Target: a density of states near the Fermi level of 0.663 states/eV per atom, within 0.020 states/eV per atom. Candidates: 9 crystals that contain zirconium. Method: optB88-vdW in VASP 6.6.1, one candidate per run. From earlier calculations, the mean nearest-neighbour distance is known for each candidate. The values are:

```
candidate   structure  mean nearest-neighbour distance (Å)
ZrAl3      Cu3Au type                               2.9028
ZrHf3N4        P4/mmm                               2.2614
ZrHfC2           R-3m                               2.3342
Zr2CuSb3        P-4m2                               2.9050
ZrHf2C3         P-3m1                               2.3302
Zr2Ag          I4/mmm                               3.0259
Zr5Se4           I4/m                               2.7953
ZrSi             Cmmm                               2.7348
ZrRu        CsCl type                               2.8286
```

Earlier results for crystals that contain zirconium show that those with a larger mean nearest-neighbour distance mostly have a higher density of states near the Fermi level. This guides the choice of candidates.

First, ZrAl3 is calculated. Result: 0.459 states/eV per atom. Too low. A crystal with a larger mean nearest-neighbour distance is chosen, Zr2Ag (3.0259 Å), and gives 0.644 states/eV per atom. This crystal is the one sought, and the search stops after two runs.